The task is to find a biaxial strain in the (100) plane for GeS2 (I-42d). At that biaxial strain in the (100) plane, the density should be 3.061 g/cm³, within 0.009 g/cm³. Calculations with r2SCAN in the unnamed code answer this. The settings at which a calculation may be performed are restricted to -1, 0, +1 and +2 %.

At -1 %, the first run yields 3.171 g/cm³. So far the result was too high. It is known that stretching a crystal usually lowers its density. That pointed to 0 % as the next setting. The run gave 3.124 g/cm³. A linear estimate puts the target near +1.3 %. The nearest setting available is +1 %. There the result is 3.079 g/cm³. The last change helped but fell short. Continue in the same direction to +2 %. There the value is 3.034 g/cm³. Between +1 % and +2 % there is no other setting. The target, 3.061 g/cm³, falls between their results. Neither is close enough. The best result is 3.079 g/cm³, from +1 %. Interpolating linearly gives an estimate of about +1.4 %.